The task is to determine the strain along [001] under uniaxial stress that brings the minimum direct gap of Mg3AsP (Cmme) to 0.624 eV, allowing a deviation of 0.006 eV. Each run is a PBEsol calculation in VASP 6.6.1. Consider only -2.4, -1.2, 0, +1.2 and +2.4 %, since runs at any other setting are not possible here.

The run at 0 % returns 0.581 eV.
The result falls short of the target. With only one run the direction is unknown, so we calculate at -1.2 % as well and obtain 0.611 eV.
Right direction, too small a step. At -2.4 % the calculation gives 0.642 eV.
Result. Between -2.4 % and -1.2 % there is no further setting, and the target 0.624 eV lies between their results. Neither is within the tolerance. The best available choice is -1.2 %, which gives 0.611 eV. Interpolating linearly, the target corresponds to about -1.7 %.